The aim is to find the strain along [11-20] under uniaxial stress that brings the effective hole mass of WMoTeSe3 (P3m1) to 1.232 mₑ, within 0.009 mₑ. This is done by a sequence of calculations with rev-vdW-DF2 in VASP 6.6.1. The settings open to calculation are restricted to -2.25, -1.5, -0.75 and 0 %.

A value of 1.172 mₑ results from the first run, at 0 %. The first run was made at the outermost setting available, and the value it gave lies below the target. Only settings on one side therefore remain, and the next run is made at −1.5 %, which gives 1.254 mₑ. A straight line drawn through the last two points meets the target at about −1.10 %. The next run is carried out at the nearest available setting, −0.75 %, with the result 1.211 mₑ. No setting meets the tolerance. The settings −1.5 % and −0.75 % are neighbours, and their results enclose the target of 1.232 mₑ without either coming close enough. Of the two, −0.75 % comes closest, giving 1.211 mₑ. Interpolating linearly between them, the target would be reached at about −1.12 %.